We searched for the biaxial strain in the (001) plane that brings the volume per atom of MgCdHF3 (Cmcm) to 12.57 Å³ within 0.01 Å³, using PBEsol in GPAW 26.7.0. The possible settings are 0, +0.5, +1 and +1.5 %, and no others.

A first calculation at +1.5 % yields 12.63 Å³. The current value is too high. Stretching a crystal usually gives it more volume, so +0.5 % is the next choice, and it gives 12.52 Å³. From a straight line through the last two runs, the estimate is +0.95 %. The run at +1 %, nearest to it, gives 12.57 Å³. The result is within tolerance, which ends the search after three runs.